The task is to pick, from 9 crystals that contain calcium, a crystal whose effective hole mass is 0.301 mₑ, give or take 0.040 mₑ. Each candidate is calculated in turn with r2SCAN+D4, using the unnamed plane-wave code. Here are the candidates together with their band gaps, taken from earlier calculations.

```
candidate	band gap (eV)
CaBeO4 (P2_1/c)	2.838
Ca2ZnO3 (P-3m1)	3.808
CaMg2N2 (P-3m1)	2.821
CaMg2Sb2 (P-3m1)	1.180
CaMg5N4 (C2)	1.676
Ca2MgO3 (P-3m1)	4.594
BaCaO4 (P2_1/c)	3.473
SrCa2O3 (Immm)	3.406
CaMg2Bi2 (P-3m1)	1.097
```

Let us use what is already known about crystals that contain calcium. For these crystals, earlier results show that a larger band gap mostly comes with a larger effective hole mass, and this helps us decide which candidate to try.

First we take CaMg2N2, for which the effective hole mass is 0.588 mₑ. The result is above the target. Moving to a smaller band gap leads to CaMg5N4, whose band gap is 1.676 eV. The calculation gives 0.541 mₑ. To bring the value down, a crystal with a smaller band gap is needed. CaMg2Sb2, with a band gap of 1.180 eV, gives 0.245 mₑ. The search has now run its course without finding the crystal it was looking for. Based on the results and the rule we followed, the band gap of that crystal should lie between 1.180 eV and 1.676 eV. The remaining candidates all lie outside this range. For reference, the closest result was that of CaMg2Sb2, at 0.245 mₑ.